PBE calculations in VASP 6.6.1 are used to identify, among 10 crystals that contain barium, a crystal whose formation energy equals −0.65 eV/atom within 0.10 eV/atom. One candidate is calculated at a time. For each candidate, the volume per atom obtained in earlier calculations is summarised in the table below.

```json
[
  {"candidate": "BaMnO3", "structure": "cubic perovskite", "volume per atom (Å³)": 12.10},
  {"candidate": "BaHfO2", "structure": "R3m", "volume per atom (Å³)": 20.50},
  {"candidate": "BaCaSn2O6", "structure": "P4/mmm", "volume per atom (Å³)": 14.04},
  {"candidate": "Ba2H3S6N", "structure": "P-62m", "volume per atom (Å³)": 22.17},
  {"candidate": "Ba2TiRuO6", "structure": "P4/mmm", "volume per atom (Å³)": 13.11},
  {"candidate": "Ba3Nb2CdO9", "structure": "P-3m1", "volume per atom (Å³)": 15.01},
  {"candidate": "Ba2SrTi3O9", "structure": "P-3m1", "volume per atom (Å³)": 12.83},
  {"candidate": "Ba2InCo2", "structure": "C2", "volume per atom (Å³)": 26.75},
  {"candidate": "BaNaGa2InP4", "structure": "P-42m", "volume per atom (Å³)": 27.54},
  {"candidate": "BaLa3Sb3S", "structure": "P-6m2", "volume per atom (Å³)": 40.09}
]
```

For crystals that contain barium, it is known from earlier results that the formation energy is mostly higher where the volume per atom is larger. This relation is applied when candidates are chosen.

1. BaMnO3 is calculated first and gives −2.19 eV/atom.
2. The value falls short of the target, so a candidate with a larger volume per atom is chosen. For Ba2H3S6N (22.17 Å³), −0.63 eV/atom is obtained.

This crystal is therefore the one sought, and the search was ended after two runs.